## Search of crystals that contain zinc for a set value of formation energy

Among 9 crystals that contain zinc, one with a formation energy of -1.3185 eV/atom is wanted, to within 0.0400 eV/atom. The formation energy is obtained for each candidate in turn with rSCAN, using GPAW 26.7.0.

The table below gives the mean nearest-neighbour distance of each candidate, taken from earlier calculations.

| candidate | mean nearest-neighbour distance (Å) |
|---|---|
| MgZnSe2 (P3m1) | 2.490 |
| ZnSe (zinc blende) | 2.447 |
| Zn2PI (P3m1) | 2.405 |
| MgZn2S3 (P3m1) | 2.345 |
| MgZnO2 (P3m1) | 1.969 |
| ZnAlGaSiAs4 (I-4) | 2.401 |
| ZnGa2SiAs4 (I-42m) | 2.402 |
| Na2Zn3Te4 (P-43m) | 2.778 |
| ZnO (rock salt) | 2.132 |

For crystals that contain zinc, previous results indicate that the mean nearest-neighbour distance and the formation energy tend to rise together, a larger mean nearest-neighbour distance mostly accompanying a higher formation energy. The next candidate is chosen with this in mind.

Beginning with ZnGa2SiAs4, the result is -0.3702 eV/atom. Since the result exceeds the target, MgZnO2 is chosen next for its smaller mean nearest-neighbour distance of 1.969 Å. Its value is -2.2573 eV/atom. A linear estimate based on the last two results puts the required mean nearest-neighbour distance at about 2.184 Å. The nearest candidate left is ZnO, with 2.132 Å, and the calculation gives -1.5232 eV/atom. The value is too low. A crystal with a larger mean nearest-neighbour distance is taken next, MgZn2S3 (2.345 Å), and gives -1.2136 eV/atom. Summary of the unsuccessful search: according to the rule used and the results to date, the required mean nearest-neighbour distance lies between 2.132 Å and 2.345 Å. No candidate left untried falls in that range. Closest value: -1.2136 eV/atom, obtained for MgZn2S3.